Finding the biaxial strain in the (001) plane that gives NbCoRhRu (Pmmm) the wanted density of states near the Fermi level

Here's a search for the biaxial strain in the (001) plane at which NbCoRhRu (Pmmm) has a density of states near the Fermi level of 0.884 states/eV per atom (tolerance 0.007 states/eV per atom). All runs are PW91, done in FLEUR. The crystal structures were relaxed beforehand with a different method, PBEsol. Only 0, +1.5, +3 and +4.5 % are available as settings for the runs, so intermediate values can't be checked directly.

The first setting tried is +4.5 %, which gives 1.025 states/eV per atom. That first value was too high, and because it came from the setting at the edge of the range, there's just one direction left to try. +3 % came next and gave 0.965 states/eV per atom.

The linear estimate from the last two runs is about +1.0 %. I used the nearest available setting, +1.5 %, and got 0.917 states/eV per atom. Going by a straight line through the previous two points, the target should be near +0.5 %. At 0 %, the nearest setting on offer, the result is 0.887 states/eV per atom. That sits within the tolerance of the target, so no further runs are needed. Total: four runs.